### The bulk modulus of crystals of two elements and the search for a prescribed value

A bulk modulus of 301 GPa, within 10 GPa, is to be found among 14 crystals of two elements. Calculations with PBEsol in the unnamed plane-wave code are carried out for one candidate at a time.

Values of the shortest interatomic distance are available from earlier calculations for all candidates and are summarised in the following table.

| candidate | shortest distance (Å) |
|---|---|
| GeTe (R3m) | 2.833 |
| MgZn2 (P6_3/mmc) | 2.522 |
| YCu (CsCl type) | 2.966 |
| TaP (I4_1md) | 2.509 |
| In2Bi (P6_3/mmc) | 3.148 |
| K2Se (antifluorite) | 3.295 |
| W2C (Pnnm) | 2.102 |
| ScAs (rock salt) | 2.705 |
| TaN (P6/mmm) | 2.090 |
| TiAl2 (Cmmm) | 2.696 |
| Li2S (antifluorite) | 2.449 |
| CrGe (P2_13) | 2.379 |
| RuP2 (Pnnm) | 2.239 |
| MoRu3 (P6_3/mmc) | 2.664 |

For crystals of two elements, a larger shortest interatomic distance has mostly been found to go with a lower bulk modulus in earlier results, and the choice of the next candidate is guided accordingly.

As the first candidate, YCu is taken. Its bulk modulus comes out as 78 GPa. To raise the result, a crystal with a smaller shortest interatomic distance is required, and RuP2, with 2.239 Å, is selected. It gives 205 GPa. Since the value falls short of the target, a candidate with a smaller shortest interatomic distance is chosen, namely TaN (2.090 Å). The calculation yields 300 GPa. The target of 301 GPa is met within the tolerance, and the search among the crystals ends here.